We search 13 crystals that contain phosphorus for one whose density equals 1.5 g/cm³ within 0.2 g/cm³. Each candidate in turn gets a calculation with rVV10 in Quantum ESPRESSO. The table below lists the mean atomic mass of each candidate, which is already known:

```
candidate  structure  mean atomic mass (u)
In2PN          P-6m2                 68.66
BP          P6_3/mmc                 20.89
SrZn2P2        P-3m1                 56.07
PH13C16O2        P-1                  8.38
CaPd2P2       I4/mmm                 62.97
AlP             R-3m                 28.98
Al6As3P2N       P31m                 38.55
GaP             R-3m                 50.35
GeP             C2/m                 51.80
LaPd2P2       I4/mmm                 82.74
Ga2PN          P-6m2                 46.11
GaAsP2Te6         R3                 97.22
InP        rock salt                 72.90
```

Among crystals that contain phosphorus, a higher mean atomic mass mostly goes with a higher density, as earlier results show. The search uses this to choose its candidates.

The first candidate, BP, gives 2.1 g/cm³. The result lies above the target. We therefore turn to PH13C16O2, whose mean atomic mass of 8.38 u is lower, and obtain 1.5 g/cm³. So the search ends here, with the crystal it looks for.